The aim was to find the pressure at which the lattice parameter a of Ba3Ti2TaO9 (P4/mmm) reached 4.0160 Å, within 0.0030 Å. Calculations with PBE in SIESTA were used. Runs were possible only at 0, 3, 6 and 9 GPa.

The search started at 0 GPa, which gave 4.0591 Å.

The value so far was too high. Since pressure usually shortens the lattice parameters, the next run used 3 GPa, which gave 4.0355 Å.

The last two results, joined by a straight line, pointed to about 5.5 GPa. The nearest setting was 6 GPa, which gave 4.0146 Å.

The tolerance was met at this point, and the search for 4.0160 Å was complete.